### A wanted ionisation energy for SiGe (zinc blende): finding the right thickness of a hydrogen-capped film with (110) faces

The task is to find the thickness of a hydrogen-capped film with (110) faces at which SiGe (zinc blende) has an ionisation energy of 5.415 eV, within 0.030 eV. For this, calculations are made with HSE06@PBE in GPAW 26.7.0. A different method, PBEsol, had been used to relax the crystal structures before these calculations were made. Calculations can be run only at the following settings: 3.9, 9.8, 15.7 and 21.5 Å.

To begin with, a calculation is made at 15.7 Å. It gives 4.817 eV.

This value is too low. From a single run it cannot be told in which direction to go, so a second run is made at 21.5 Å. It gives 4.790 eV.

Since the last step went the wrong way, a setting on the other side is tried next: 9.8 Å. This gives 4.896 eV.

The direction of the last step was correct, but a larger change is needed. The calculation is therefore repeated at 3.9 Å, and 5.418 eV is found.

This is within the tolerance, so the search is complete.